Strain along [100] under uniaxial stress required for a given mean nearest-neighbour distance of OsSbS (P2_1/c)

Calculations with PBEsol in VASP 6.6.1 determine which strain along [100] under uniaxial stress brings the mean nearest-neighbour distance of OsSbS (P2_1/c) to 2.443 Å, within 0.001 Å. Only the settings 0, +1.5, +3 and +4.5 % are accessible to the calculations.

Starting point: 0 %, with a result of 2.420 Å.

So far the result is too low. It is known that stretching a crystal usually moves its atoms apart. The next setting is therefore +3 %, and it yields 2.443 Å. That lies within the tolerance, so no further run is needed. Total: two runs.